For GeO2 (rutile), we want to find the biaxial strain in the (110) plane at which the minimum direct gap comes to 3.12 eV, within 0.02 eV. We answer this with calculations using GLLB-SC in GPAW. These calculations did not relax the structures themselves. The structures had already been relaxed with PBEsol. We cannot choose any setting we like here. The only ones we can run are 0, +0.5, +1 and +1.5 %.

Our first calculation is at +0.5 %, and the result is 3.28 eV. So far the value is too high. To learn which way to move, we need a second point, and we take it at +1 %. The result is 3.13 eV. This is within the tolerance, so we stop. In total the search needed two runs.